## Matching a required longitudinal speed of sound within a set of crystals that contain tellurium

Calculations with PBEsol+D3(BJ) in SIESTA were run on one candidate at a time to find which of 12 crystals that contain tellurium had a longitudinal speed of sound of 4.4 km/s, within 0.1 km/s.

Values of volume per atom for each candidate, taken from earlier calculations, were as follows.

```
candidate,structure,volume per atom (Å³)
Na5Li3Te4,P-43m,27.0
Mg2HgTe2Se,I-4m2,30.8
ZnTe,wurtzite,27.8
Cd2HgTe3,P3m1,32.7
Zn4TeSeS2,P-42m,22.0
MgCdTe2,P-4m2,33.1
Zn4Te2SeS,P-42m,24.2
Zn4Te3Se,P-43m,26.5
Ca4Te3Se,Pm-3m,28.7
HgTe,zinc blende,34.3
Zn5Te2S3,I-4m2,22.4
HgTe,wurtzite,33.8
```

Earlier results for crystals that contain tellurium showed that those with a larger volume per atom mostly had a lower longitudinal speed of sound. This guided the choice of candidates.

The first candidate was Mg2HgTe2Se, with a longitudinal speed of sound of 3.3 km/s.

To bring the value up toward the target, Zn5Te2S3 was taken next for its smaller volume per atom of 22.4 Å³. The result was 4.4 km/s.

With a result within the tolerance around the target of 4.4 km/s, this crystal was taken as the match after two runs.